We look for a crystal among 10 crystals of space group R3m whose product of resistivity and mean free path is 15.44 ×10⁻¹⁶ Ω m², to within 0.90 ×10⁻¹⁶ Ω m². Each candidate is calculated in turn with PBEsol, using the unnamed plane-wave code.

Previous calculations have established the volume per atom of each candidate. These values are collected here.

```
candidate,volume per atom (Å³)
HfTaCN,11.241
Ti2InN,14.020
HfVN2,12.511
ZrTiC,14.743
AlInSbN,21.305
ZrTiCN,10.953
TiMoGe,16.077
InBSbN,17.078
Nb2AlC,14.326
TiTaC,13.249
```

Since earlier results for crystals of space group R3m show that a larger volume per atom mostly goes with a larger product of resistivity and mean free path, the volume per atom serves as a guide in this search.

Starting with Nb2AlC, we obtain a product of resistivity and mean free path of 12.71 ×10⁻¹⁶ Ω m². The result lies below the target. We therefore move to a larger volume per atom and calculate TiMoGe (16.077 Å³), which yields 21.77 ×10⁻¹⁶ Ω m². Following a straight line through the last two results, the target should lie near a volume per atom of 14.854 Å³. The closest remaining candidate, ZrTiC at 14.743 Å³, gives 14.93 ×10⁻¹⁶ Ω m². Since this is within the tolerance of the target, no further crystals need to be examined.